The question is at which thickness of a film with (10-11) faces the mean nearest-neighbour distance of MgB2 (P6/mmm) reaches 1.949 Å, within 0.002 Å. We answer it with SevenNet-l3i5 calculations in SevenNet 0.13.0. The settings we can actually compute are 6.3, 8.5, 10.6 and 12.7 Å, and no others.

Run one, at 6.3 Å: 1.912 Å. The first run used a setting at the end of the range. Its result was too low. Only settings on one side remain. The next run uses 10.6 Å. It gives 1.940 Å.

Good direction, not there yet. Going further to 12.7 Å gives 1.948 Å. The result matches 1.949 Å within the tolerance, which ends the search after three runs.